## Lattice parameter b of La2Se2O (P2_1/c) as a function of share of Se replaced by S

Using MACE with MACE-MPA-0, runs for La2Se2O (P2_1/c) at different values of share of Se replaced by S are made until the lattice parameter b comes within 0.009 Å of 7.367 Å. Only 0, 12.5, 62.5, 87.5 and 100 % are available as settings for the runs.

At 100 %, the first calculation returns 7.307 Å.

Undershoot on run one, taken at the limit of the settings. Moving inward to 62.5 %, the value is 7.366 Å.

That is within tolerance, so the search stops here.